Find one of 13 crystals of space group Pmn2_1 whose formation energy is −0.1555 eV/atom, within 0.0300 eV/atom. You compute the candidates one after another using LDA in SIESTA 5.4.2.

The table below lists the mean nearest-neighbour distance of each candidate, taken from earlier calculations.

```
candidate     mean nearest-neighbour distance (Å)
Ru2SiGe                                      2.45
NiRuSi2                                      2.32
NiPtSi2                                      2.33
WMoTe4                                       2.74
Pd2SiGe                                      2.46
WMoS4                                        2.40
MgCd2S3                                      2.47
WMoSe4                                       2.54
Li2CdGeO4                                    1.86
Ga2In4Sb3As3                                 2.60
NbBiSe4                                      2.61
CoIrSi2                                      2.30
Ni2SiGe                                      2.28
```

The choice follows a trend from earlier results for crystals of space group Pmn2_1. Where the mean nearest-neighbour distance is larger, the formation energy is mostly higher as well.

CoIrSi2 comes first, with a formation energy of −0.6733 eV/atom. Since the value falls short of the target, MgCd2S3 comes next, with a larger mean nearest-neighbour distance of 2.47 Å. It gives −0.9865 eV/atom. The rule of thumb fails for MgCd2S3, whose result lies further from the target. Other factors besides the mean nearest-neighbour distance matter, and the search continues. To raise the value, you take WMoTe4, with a larger mean nearest-neighbour distance (2.74 Å), and obtain −0.1264 eV/atom. That matches the target of −0.1555 eV/atom, and the search ends after three runs.